Which of 14 crystals that contain indium has a band gap of 2.102 eV, within 0.090 eV? Candidates are calculated one by one with PBEsol in ABINIT.

Formation energy of the candidates, from earlier calculations:

```
candidate	formation energy (eV/atom)
In3SbAs2 (I-4m2)	-0.133
LiInTe2 (P3m1)	-0.514
Ga3InO6 (Cm)	-1.832
AlGa3In2N6 (Cm)	-0.516
ScInN2 (R-3m)	-0.949
Al2In4Sb3P3 (P3m1)	-0.139
Al3In2As5 (Imm2)	-0.330
ZnIn2O4 (spinel)	-1.554
In2CS (P3m1)	0.255
InPS4 (I-4)	-0.392
ScIn2SbTe3Se3 (Imm2)	-0.454
Sc3InO6 (R-3)	-3.100
ZnIn2Te4 (I-4)	-0.319
InPt7 (Fm-3m)	-0.178
```

Earlier results for crystals that contain indium show that a higher formation energy mostly comes with a smaller band gap. This guides the choice of candidate. First candidate: LiInTe2. Band gap: 0.000 eV. This lies below the target. A crystal with a lower formation energy is tried next: Ga3InO6, at −1.832 eV/atom. The result is 1.848 eV. The result is below target, so Sc3InO6, with a lower formation energy of −3.100 eV/atom, is next. It gives 3.903 eV. Search closed without a match. From the results so far and the selection rule, the wanted crystal should have a formation energy between −3.100 eV/atom and −1.832 eV/atom, but none of the untried candidates falls in that range. Closest result: 1.848 eV for Ga3InO6.